### Which of the crystals of space group Pm has the wanted formation energy

Candidates: 11 crystals of space group Pm. Wanted: a formation energy of -3.372 eV/atom, tolerance 0.070 eV/atom. The formation energy is computed candidate by candidate with r2SCAN in VASP 6.6.1.

The volume per atom of each candidate is known from earlier calculations. The table below lists them.

```
candidate    volume per atom (Å³)
Mg3Zn4CdO8                   12.3
Sn2Te3Se                     32.4
LaLuAl2O6                    12.1
TaNbW2Se8                    21.1
Co3PtGe4                     13.7
PdIr3Si3Ge                   14.8
Sn4Te2SeS                    30.5
YAlIn2N4                     14.7
Al3GaSb2AsP                  25.2
YGaIn2N4                     15.0
NiRu3Si3Ge                   13.4
```

Guide for this search: among crystals of space group Pm, those with a larger volume per atom mostly have a higher formation energy. This comes from earlier results.

1. The search starts with Sn4Te2SeS, which gives -0.320 eV/atom.
2. Too high. So the next pick has a smaller volume per atom. LaLuAl2O6, with 12.1 Å³, gives -3.371 eV/atom.

This is the crystal that was looked for. The search ends here.